Which biaxial strain in the (001) plane brings the band gap of SnO2 (Pbcn) to 1.188 eV? We accept results within 0.010 eV. Each run is done with FLEUR MaX-R8.1 at the LDA (VWN) level. Before these calculations, all structures had been relaxed with r2SCAN. Only the settings 0, +0.8, +1.6 and +2.4 % are available for runs.

At 0 %, the first calculation gives 1.265 eV.

Run one sat at the edge of the available settings. The value it gave was too high. So the search can only move one way from here. Next up is +0.8 %, which gives 1.193 eV.

That is close enough to 1.188 eV. We stop after two runs.